## Finding a crystal with a chosen minimum direct gap among crystals that contain tellurium

Calculations with r2SCAN+D3(BJ) in VASP, one candidate at a time, are used to find which of 11 crystals that contain tellurium has a minimum direct gap of 0.207 eV, within 0.050 eV. For each candidate, the mean nearest-neighbour distance is available from earlier calculations, as listed here.

\begin{tabular}{lrr}
\hline
candidate & structure & mean nearest-neighbour distance (Å) \\
\hline
Mo2TeSe2S & P3m1 & 2.52 \\
In8Te2Se3S3 & Cm & 2.63 \\
In2BiSbTe6 & Pm & 2.97 \\
Sn4TeS7 & P3m1 & 2.61 \\
Mo4Te2SeS5 & Cm & 2.46 \\
W4TeSe4S3 & Cm & 2.47 \\
W2TeSe3 & C2/m & 2.56 \\
Sb2Te2Se & R-3m & 2.98 \\
Sb2TeSe2 & C2/m & 2.84 \\
W2TeS3 & Pmc2\_1 & 2.45 \\
In2TeSe & P-3m1 & 2.74 \\
\hline
\end{tabular}

Since earlier results for crystals that contain tellurium show the minimum direct gap mostly falling as the mean nearest-neighbour distance rises, we choose candidates with this in mind.

1. A calculation for In2BiSbTe6 comes first and yields 0.438 eV.
2. This is too high, so we turn to a crystal with a larger mean nearest-neighbour distance: Sb2Te2Se, with 2.98 Å. It gives 0.176 eV.

This crystal meets the requirement, and we stop here after two runs.